### Candidates among crystals that contain oxygen for a specified shear modulus

Which of 13 crystals that contain oxygen has a shear modulus of 71.17 GPa, within 3.00 GPa? I calculate the shear modulus one candidate at a time with MACE-MPA-0 in MACE.

I start from the formation energies of the candidates, which earlier calculations provide:

```
candidate	formation energy (eV/atom)
MgCdO2 (P-4m2)	-1.930
LuAl2BiO6 (Fm-3m)	-2.714
LaTiSO2 (P4/mmm)	-2.658
Na3SbO4 (P-43n)	-1.689
Y4Hf3SnO14 (R-3m)	-3.476
Sc2Si2O7 (C2/m)	-3.335
HfGa4O8 (C2/m)	-2.395
SrTiAl2O6 (P-3m1)	-2.917
Ti3SbO2 (P-3m1)	-1.729
ScAlGa2In4O12 (P1)	-2.132
Be3CdO4 (I-42m)	-2.229
MgPt6PbO8 (Pm-3)	-0.838
GePbB2O6 (R-3)	-2.103
```

Earlier results for crystals that contain oxygen show that those with a higher formation energy mostly have a lower shear modulus. I use this to guide the choice. The first candidate is MgPt6PbO8, and its shear modulus comes out as 61.23 GPa. Too low. I pick Na3SbO4, with a lower formation energy of -1.689 eV/atom, and get 17.73 GPa. Na3SbO4 moved the result further from the target, so the formation energy alone is not a reliable guide. Since the value falls short, I move to a lower formation energy and choose SrTiAl2O6 (-2.917 eV/atom). The result is 53.49 GPa. Below the target, so the next candidate should have a lower formation energy. Sc2Si2O7, at -3.335 eV/atom, gives 71.46 GPa. This crystal fits the requirement. Search complete.